Using PBEsol in Quantum ESPRESSO 7.5, we look for the biaxial strain in the (001) plane at which GaAlN2 (P4/mmm) reaches an electronic permittivity of 6.67, allowing a deviation of 0.01. The calculations can only be run at the following settings: -1.6, -0.8, 0, +0.8 and +1.6 %.

At 0 %, the starting point, the result is 6.53. Too low, then. To learn which way to go, a second run is made at +1.6 %, and it gives 6.67. Since this lies within the tolerance, no further runs are needed. In total the search took two runs.